The question here is at which biaxial strain in the (001) plane the density of Li2CdSiO4 (C2/m) reaches 4.46 g/cm³, within 0.02 g/cm³. We'll answer it with PBE calculations in CP2K 2026.2. Keep in mind that the choices are -2.4, -1.2, 0, +1.2 and +2.4 %. We can't do a run at any other setting.

Starting at 0 %, we get 4.51 g/cm³. So far the result is too high. The physics helps here: stretching a crystal usually lowers its density. Following that, we pick +2.4 %, which comes out at 4.35 g/cm³. The linear estimate from the last two runs puts the target at about +0.7 %. At +1.2 %, the nearest option, we get 4.43 g/cm³. At this point there's nothing left to try: 0 % and +1.2 % are neighbours, 4.46 g/cm³ lies between their results, and both are outside the tolerance. The nearer one is +1.2 %, giving 4.43 g/cm³. A linear estimate places the target at about +0.7 %.

The table below lists every run described so far, in the order it was made.

| strain (%) | density (g/cm³) |
|---|---|
| 0 | 4.51 |
| 2.4 | 4.35 |
| 1.2 | 4.43 |